For LiH (rock salt), the pressure was varied to bring the density to 1.158 g/cm³, within 0.020 g/cm³. Each run was an r2SCAN+D3(BJ) calculation in GPAW 26.7.0. For this question, the available settings were 0, 5, 10 and 20 GPa, and each run used one of these values.

A first run was made at 0 GPa. It gave 0.846 g/cm³.
At this point the value was too low. From physics, pressure raises the density. Following this, 10 GPa was run next and gave 1.026 g/cm³.
The last two runs, joined by a straight line, pointed to about 17.3 GPa. Since the nearest available setting was 20 GPa, the run was made there. It gave 1.148 g/cm³.
This result was close enough to the target of 1.158 g/cm³, and the search was stopped after three runs.